Selecting among crystals that contain aluminium by their band gap

Using r2SCAN in VASP 6.6.1, we went through 13 crystals that contain aluminium one candidate at a time, looking for one with a band gap of 2.8 eV, within 0.2 eV.

Earlier calculations give the mean nearest-neighbour distance for every candidate, as summarised in the following table.

| candidate | structure | mean nearest-neighbour distance (Å) |
|---|---|---|
| Al3InO6 | C2/m | 1.83 |
| ScTa2AlO8 | P1 | 1.93 |
| MnAl2Re3 | Amm2 | 2.57 |
| Al3InO6 | R3 | 1.89 |
| AlCuPt2F12 | P-1 | 1.89 |
| TiAl2Co | R3m | 2.54 |
| HfAl2PbO6 | R32 | 1.97 |
| AlIn | Cmmm | 3.09 |
| Al4RuOs | Pmc2_1 | 2.57 |
| AlIn4Sb5 | Imm2 | 2.77 |
| Sc2Al3InN6 | P-3m1 | 2.12 |
| Al2Ga2SbAs2P | Fmm2 | 2.43 |
| Al3CoNiPt | Amm2 | 2.50 |

In earlier results for crystals that contain aluminium, candidates with a larger mean nearest-neighbour distance mostly had a smaller band gap, so we let the mean nearest-neighbour distance steer the search.

We begin with ScTa2AlO8, whose band gap comes out at 3.6 eV.

Being above the target, this calls for a candidate with a larger mean nearest-neighbour distance. Sc2Al3InN6, at 2.12 Å, gives 1.6 eV.

The last two results, joined by a straight line, suggest a mean nearest-neighbour distance of about 2.01 Å. Among the remaining crystals, HfAl2PbO6 with 1.97 Å is closest. Its result is 2.8 eV.

This is close enough to 2.8 eV to satisfy the tolerance, and we take this crystal as the result.